**Tuning the volume per atom of Cu2HgGeS4 (I-42m) by biaxial strain in the (001) plane**

To determine the biaxial strain in the (001) plane that gives Cu2HgGeS4 (I-42m) a volume per atom of 19.24 Å³ (within 0.03 Å³), I performed calculations with PBEsol in VASP. The available data are limited to the settings -2, -1, 0, +1 and +2 %.

A first calculation at 0 % yields 19.50 Å³.

The value so far is too high. Since stretching a crystal usually gives it more volume, I move to -1 %, which gives 19.38 Å³.

Drawing a straight line through the two most recent points, I expect the target at about -2.2 %. The nearest setting I can use is -2 %, giving 19.24 Å³.

With this result inside the tolerance, no further runs are needed. The search took three runs.